Target: formation energy of -0.315 eV/atom ± 0.060 eV/atom among 11 crystals of space group P6_3/mmc. Candidates are calculated one by one with PBEsol in SIESTA. From earlier calculations, the volume per atom of each candidate is known:

```
candidate  volume per atom (Å³)
Ti3SiC2                    11.8
WAs2                       19.2
SrLiSn                     27.4
Nb2AlC                     14.4
PdGe                       20.1
ScTaN2                     10.6
Ti2AlN                     12.9
TaSnS2                     20.5
Zr2TeC                     17.8
K3P                        34.1
Ti2GaC                     13.4
```

The choice of candidates follows a trend seen earlier for crystals of space group P6_3/mmc. Those with a larger volume per atom mostly have a higher formation energy.

The first candidate is Nb2AlC. Its formation energy comes out as -0.605 eV/atom. Below target. Next is Zr2TeC, with a larger volume per atom of 17.8 Å³: -1.041 eV/atom. The result for Zr2TeC moved away from the target, against the rule of thumb. Volume per atom is not all that counts. The search continues. To bring the value up, SrLiSn is chosen for its larger volume per atom (27.4 Å³). Result: -0.639 eV/atom. Too low. K3P, whose volume per atom is 34.1 Å³, is larger in volume per atom and gives -0.317 eV/atom. This crystal is the one that was looked for, and the search ends.